La2O3 (P-3m1): which pressure gives an entropy at 298 K of 26.07 J/(K·mol of atoms), to within 0.10 J/(K·mol of atoms)? Calculations with PBEsol in Quantum ESPRESSO should answer this. The available settings are 0, 2, 4, 6 and 8 GPa. No runs are possible between or beyond them.

At 2 GPa the result is 25.34 J/(K·mol of atoms). That is below the target. With only one point the direction is unclear, so a second run at 4 GPa, giving 24.77 J/(K·mol of atoms). From a linear estimate the target lies at about -0.6 GPa. The run at 0 GPa, as near as is available, gives 26.01 J/(K·mol of atoms). That meets the target of 26.07 J/(K·mol of atoms) within tolerance. No further runs needed.